We want the share of N replaced by As at which the bulk modulus of BN (zinc blende) reaches 403.02 GPa, within 10.00 GPa, and we find it with LDA calculations in VASP. The runs are limited to 0, 25, 50, 75 and 100 %, and nothing in between.

The first run, at 25 %, gives 282.12 GPa.

That lands below the target. To see which way to go, we run a second time at 75 % and get 177.70 GPa.

We went the wrong way, so the next run is at 0 %, on the other side. It gives 402.80 GPa.

We now hit 403.02 GPa within the tolerance, which finishes the search after three runs.

Let's put every run in one table, in the order we made them.

```
share replaced (%)  bulk modulus (GPa)
25                              282.12
75                              177.70
0                               402.80
```